The question is at which biaxial strain in the (0001) plane the maximum zone-centre phonon frequency without LO shift of HgGeS (P3m1) comes to 362.1 cm⁻¹, within 2.0 cm⁻¹. It is settled by r2SCAN+rVV10 calculations run in the unnamed code. We can run at -2.4, -1.2, 0, +1.2 and +2.4 %, nothing in between.

First run at -1.2 % gives 386.1 cm⁻¹. That is too high, and one run does not show which way to go, so a second run is made at +1.2 %. It gives 369.8 cm⁻¹. Following a straight line through the last two runs, about +2.3 % should hit the target. At +2.4 %, the nearest setting available, the result is 360.8 cm⁻¹. Target reached within the tolerance after three runs, so no further runs are needed.